The target is a band gap of 1.63 eV for Na2NbNO6 (R32), within 0.03 eV. To find the pressure that gives it, runs with PBEsol in VASP 6.6.1 were made. Runs are restricted to 0, 2.5, 5, 7.5 and 10 GPa, and no intermediate settings can be computed.

A first run at 10 GPa results in 1.20 eV. Because the opening run already used the outermost setting and came out too low, the search could move in one direction only. The next run used 5 GPa, with the result 1.44 eV.

The last two runs, joined by a straight line, point to about 1.0 GPa. Taking the nearest setting, 0 GPa, gives 1.87 eV. Drawing a straight line through the last two results puts the target near 2.8 GPa, so the next run is at 2.5 GPa. It gives 1.62 eV. With this, the search is complete after four runs.